# Adjusting number of layers to reach a target band gap in ZrSeS (P3m1)

Target for this series: a band gap of 0.98 eV for ZrSeS (P3m1), within 0.01 eV, by adjusting the number of layers. Calculations are done with r2SCAN in VASP 6.6.1. Prior to these calculations, all structures had been relaxed using r2SCAN+D3(BJ). Calculations could be carried out only at the following settings: 1, 2, 3 and 5 layers.

At 3 layers, the result was 0.92 eV. As the value is too low and the direction is not yet known, a second point was calculated at 2 layers. The result was 0.98 eV. This result falls within the accepted tolerance around the target of 0.98 eV. No further setting was tested.